Search over biaxial strain in the (100) plane for SiGeO4 (Cmmm): the in-plane stress should come to -15.42 GPa within 1.00 GPa. Calculations: PBEsol, VASP. The available settings are -2, -1, +1 and +2 %, and no runs can be made at other values.

Run 1 at +1 % yields 6.54 GPa. The value so far is too high. Since more stretching needs more tensile stress, the next setting is -2 %, which gives -15.16 GPa. This is within the tolerance, so the search ends.